Search for the strain along [0001] under uniaxial stress that brings the uniaxial stress of SiO2 (P6_222) to 0.861 GPa, within 0.200 GPa. The values are calculated with optB88-vdW in CP2K. The set of possible settings is fixed. It consists of -1.6, -0.8, +0.8 and +1.6 %.

Start at −1.6 %. Result: −1.452 GPa. Because more stretching needs more tensile stress and the current value is too low, the next setting to try is +0.8 %. This yields 0.778 GPa. This lies within the tolerance. The search ends.